# Biaxial strain in the (0001) plane required for a target volume per atom in ZnS (wurtzite)

The task is to find the biaxial strain in the (0001) plane at which the volume per atom of ZnS (wurtzite) reaches 19.27 Å³, within 0.04 Å³. This is determined by calculations with r2SCAN in VASP. Calculations are available only at the following settings: -3, -2, -1 and 0 %.

The first run, at 0 %, gives 19.57 Å³. The current result is too high. Since stretching a crystal usually gives it more volume, the next run uses -2 %, on the side this indicates. It gives 19.02 Å³. A straight line through the last two points meets the target at about -1.1 %, so the next run is at -1 %, the nearest available setting. It gives 19.29 Å³. This is within the tolerance, and the search ends.